Using PET-OMAD-S in UPET, we look for the pressure that brings the mean nearest-neighbour distance of Cu (fcc) to 2.497 Å, allowing a tolerance of 0.001 Å. It should be kept in mind that the calculations were restricted to 0, 1.5, 3, 4.5 and 6 GPa.

We begin at 0 GPa, where the calculation yields 2.520 Å.
The current value is too high, and the physics offers a clear guide here: pressure usually brings the atoms closer together. Following this, the search turns to 3 GPa, where the value is 2.504 Å.
A linear estimate from the last two results places the target near 4.3 GPa. We therefore run at 4.5 GPa, the closest available setting, and obtain 2.497 Å.
The value falls within the tolerance, and the search stops here, having used three runs.